### Identifying a crystal with a set bulk modulus among crystals of space group P6_3/mmc

We seek, among 11 crystals of space group P6_3/mmc, a crystal whose bulk modulus equals 127.5 GPa to within 6.0 GPa. Each candidate is computed in turn with PBEsol in VASP 6.6.1. The table below lists the mean nearest-neighbour distance of each candidate, known from earlier calculations.

```
candidate  mean nearest-neighbour distance (Å)
ZrAs                                    2.6804
Ca3BPO3                                 1.9484
InAuTe                                  2.9510
Nb2SN                                   2.2745
Li2MgSn                                 2.8002
BaO                                     2.5924
Mg                                      3.1564
WN2                                     1.6263
GaAuO2                                  2.0179
TaBeSi                                  2.2965
ScTi2N                                  2.3176
```

For crystals of space group P6_3/mmc, earlier results show that a larger mean nearest-neighbour distance mostly goes with a lower bulk modulus. This trend guides the choice of the next candidate. For Mg, the first candidate, the calculated bulk modulus is 37.4 GPa. Next is ZrAs, whose mean nearest-neighbour distance of 2.6804 Å is smaller. Its result is 129.8 GPa. This identifies the crystal sought, which concludes the search.